On locating a prescribed minimum direct gap among crystals that contain selenium

Among 13 crystals that contain selenium, a crystal is sought whose minimum direct gap is 0.560 eV, to within 0.060 eV. For this purpose the minimum direct gap is calculated candidate by candidate with PBE+D3(BJ) using VASP. The crystal structures had been relaxed beforehand with PBEsol. The following table gives the mean atomic mass of the candidates, which is available before any calculation is made.

| candidate | structure | mean atomic mass (u) |
|---|---|---|
| Cu2HgSiSe4 | I-4 | 84 |
| LiAgSe3C | Cc | 61 |
| Ba2InSbSe5 | Cmc2_1 | 101 |
| Zn3SeS2 | P3m1 | 57 |
| Zn3BeSeS3 | R3m | 48 |
| Mg7PbTe2Se6 | Amm2 | 69 |
| Zn4TeSeS2 | P3m1 | 67 |
| Sn2SeS3 | Imm2 | 69 |
| Cd3HgSe2S2 | Pmm2 | 95 |
| Zn3Hg2SeS4 | R3m | 80 |
| Zn5Se4S | R3m | 67 |
| CdSe | zinc blende | 96 |
| Mg2Zn3Se5 | R3m | 64 |

In earlier results for crystals that contain selenium, the minimum direct gap mostly falls as the mean atomic mass rises, a higher mean atomic mass going with a smaller minimum direct gap. This trend guides the selection. For the first candidate, Cd3HgSe2S2, the calculation gives 0.362 eV. Since the value falls short of the target, a candidate with a lower mean atomic mass is chosen, namely Cu2HgSiSe4 (84 u). The calculation yields 0.152 eV. For Cu2HgSiSe4, the result departs from the target instead of approaching it. The mean atomic mass therefore cannot be the sole guide, and the search goes on. A crystal with a lower mean atomic mass is needed because the last value is too low. The choice falls on Sn2SeS3 (mean atomic mass 69 u), which gives 0.678 eV. A crystal with a higher mean atomic mass is needed because the last value is too high. The choice falls on Zn3Hg2SeS4 (mean atomic mass 80 u), which gives 0.551 eV. This crystal meets the target of 0.560 eV within the tolerance and is thus the one that was sought. The search required four runs.